Aim of this experiment: find the strain along [001] under uniaxial stress that brings the transverse strain of In2Co (Fddd) to −0.349 % (tolerance 0.030 %). Method: r2SCAN, as implemented in the unnamed code. Each run must use one of the settings -1.5, -0.75, +0.75 and +1.5 %. Other settings are not available.

We begin with +0.75 %, which yields −0.178 %.

Known from physics: a crystal that is stretched in one direction usually shrinks across it. With the current value too high, the search moves to +1.5 % and obtains −0.328 %.

This lies within the tolerance around the target of −0.349 %, so the search ends after two runs.